Here the question is at which strain along [1-100] under uniaxial stress the volume per atom of SiO2 (P6_222) comes to 14.067 Å³ (within 0.010 Å³). Calculations with PBEsol in GPAW provide the answer. Runs are available at 0, +1.5, +3 and +4.5 % and at no other settings.

Our first calculation was done at +1.5 %. It yields 14.092 Å³. The value so far is too high. Since stretching a crystal usually gives it more volume, the next run moved to 0 %, which gave 14.023 Å³. The search ends without a match. Settings 0 % and +1.5 % are neighbours, and their results bracket the target of 14.067 Å³ without either falling within the tolerance. The closest is +1.5 %, with 14.092 Å³. Interpolating linearly between them puts the target at roughly +1.0 %.